### Finding the pressure that gives AlNiCu2 (F-43m) a target lattice parameter a

At which pressure does the lattice parameter a of AlNiCu2 (F-43m) come to 5.64 Å, within 0.01 Å? Calculations with PBEsol in the unnamed code answer the question. For this question, the data set offers runs at 0, 1.5, 3 and 6 GPa and nowhere else.

The first run, at 3 GPa, gives 5.67 Å.

The value so far is too high. Since pressure usually shortens the lattice parameters, the search moves to 6 GPa, which gives 5.64 Å. That matches the target of 5.64 Å within the tolerance, and the search ends after two runs.